Question: at which biaxial strain in the (001) plane does the strain normal to the plane of HfTa2Nb2N5 (I4mm) reach 0.343 %, within 0.080 %? Calculations with PBEsol in VASP 6.6.1 are used to answer it. Only the following settings can be checked: -1.6, -0.8, +0.8 and +1.6 %.

First, at −1.6 %: 0.728 %.

Current result: too high. It is known that a crystal that is stretched in a plane usually gets thinner across it. That points to +0.8 %, which gives −0.385 %.

The next setting comes from a straight line through the last two runs, which hits the target at roughly −0.77 %. Nearest available is −0.8 %, with 0.348 %.

The result meets the target (0.343 %) within tolerance. Search complete.